For 12 crystals that contain strontium, PET-OMAD-S calculations in UPET determine the transverse speed of sound one crystal at a time until one matches 3.28 km/s within 0.09 km/s.

Earlier calculations supply these values of the volume per atom for the candidates:

| candidate | structure | volume per atom (Å³) |
|---|---|---|
| SrI2 | fluorite | 41.1 |
| SrCu2Si2 | I4/mmm | 16.8 |
| SrHfO3 | cubic perovskite | 13.7 |
| SrCa3Te4 | Pm-3m | 32.4 |
| Sr4SeO3 | Pm-3m | 20.8 |
| SrAl2H2 | P-3m1 | 16.0 |
| SrSnO3 | cubic perovskite | 13.4 |
| BaSrPb6 | Fm-3m | 31.1 |
| Sr2Sn | Pnma | 36.5 |
| SrLa | P4/mmm | 41.3 |
| SrH2 | fluorite | 16.1 |
| BaSrFe4P4 | Cmmm | 16.6 |

For crystals that contain strontium, earlier results link a larger volume per atom to a lower transverse speed of sound in most cases, and the choice of the next candidate follows this trend. The first candidate is SrLa, with a transverse speed of sound of 1.29 km/s. Too low, so we choose SrCu2Si2, whose volume per atom is smaller at 16.8 Å³. Its result is 3.33 km/s. SrCu2Si2 meets the target with 3.33 km/s, after two runs.